Searching crystals that contain tellurium for a chosen volume per atom

Here the question is which of 12 crystals that contain tellurium reaches a volume per atom of 27.0 Å³, within 0.4 Å³. We answer it by calculating one candidate after another with r2SCAN in VASP.

The table below lists the mean atomic mass of each candidate, which is already known.

```
candidate        structure  mean atomic mass (u)
Ge8Te3Se2S3           C2/m                 76.12
Cd4Te3Se              Amm2                113.93
Ge3SnTe4            P4/mmm                105.88
ZrRuTe        half-Heusler                106.63
TeSe3                 Fmmm                 91.13
Pb2TeSe               R-3m                155.24
AlCuTeS                P-4                 62.55
BiSbTe2Se               Cm                132.98
MgIn4CdTe8           F-43m                115.49
Zn2CdTe2Se            P3m1                 96.22
In6Te                 R-3m                116.65
Ag2HgSiTeSe3            Cm                101.12
```

Among crystals that contain tellurium, a higher mean atomic mass mostly goes with a larger volume per atom, as earlier results show. The search uses this to pick candidates.

We begin with Pb2TeSe and obtain 32.1 Å³. Since the value is too high, the search moves to BiSbTe2Se, whose mean atomic mass is lower at 132.98 u. Its result is 33.2 Å³. The result for BiSbTe2Se moves away from the target, against the rule of thumb, so the mean atomic mass is not all that matters. The search goes on. To bring the result down, the next candidate is Ge3SnTe4, whose mean atomic mass of 105.88 u is lower. It gives 28.1 Å³. A linear estimate calls for a mean atomic mass of about 100.03 u. The nearest candidate still untried is Ag2HgSiTeSe3, at 101.12 u, and its result is 27.1 Å³. With this result, the search has found the crystal it looks for.